Using PBEsol in VASP, we search for the strain along [1-100] under uniaxial stress that brings the band gap of Al2O3 (R-3c) to 5.703 eV, accepting any result within 0.020 eV. Only the settings -1.5, 0, +1.5 and +3 % are available for runs.

Our first calculation was done at +1.5 %. It gives 5.868 eV. That is too high, and one run does not tell us which way to go, so we made a second run at +3 %. It gives 5.694 eV. This lies close enough to the target value of 5.703 eV, so no further runs are needed.